I sought, among 14 crystals of space group R3m, a crystal with a density of 5.50 g/cm³ within 0.10 g/cm³. The density was computed with PET-MAD-S 1.6 in UPET, one candidate at a time.

For each candidate the mean atomic mass is already known. It is listed in the following table.

```json
[
  {"candidate": "AlIn4Sb5", "mean atomic mass (u)": 109.5},
  {"candidate": "CuAg3Ge4P4S4", "mean atomic mass (u)": 58.1},
  {"candidate": "Cd4Hg3Te6Se", "mean atomic mass (u)": 135.4},
  {"candidate": "Ga4SbAs4N", "mean atomic mass (u)": 71.4},
  {"candidate": "Zr2Hf2C3N", "mean atomic mass (u)": 73.7},
  {"candidate": "AlAsPN", "mean atomic mass (u)": 36.7},
  {"candidate": "GeSnTeS", "mean atomic mass (u)": 87.8},
  {"candidate": "LiSiGe", "mean atomic mass (u)": 35.9},
  {"candidate": "Al5As4P", "mean atomic mass (u)": 46.6},
  {"candidate": "Al7Sb2As4P", "mean atomic mass (u)": 54.5},
  {"candidate": "Al3In2Sb4N", "mean atomic mass (u)": 81.2},
  {"candidate": "Rb2K2ZnP2", "mean atomic mass (u)": 53.8},
  {"candidate": "Ga4SbAsP4", "mean atomic mass (u)": 59.9},
  {"candidate": "Al3Ga2SbAs4", "mean atomic mass (u)": 64.2}
]
```

In earlier results for crystals of space group R3m, the mean atomic mass and the density have mostly risen together, a higher mean atomic mass going with a higher density. I follow this trend in picking the next candidate.

1. I began with CuAg3Ge4P4S4, for which the density comes out as 4.62 g/cm³.
2. As the value is too low, I went on to Ga4SbAs4N, whose mean atomic mass of 71.4 u is higher. The calculation gives 5.45 g/cm³.

With this, I have found the crystal sought. The search took two runs.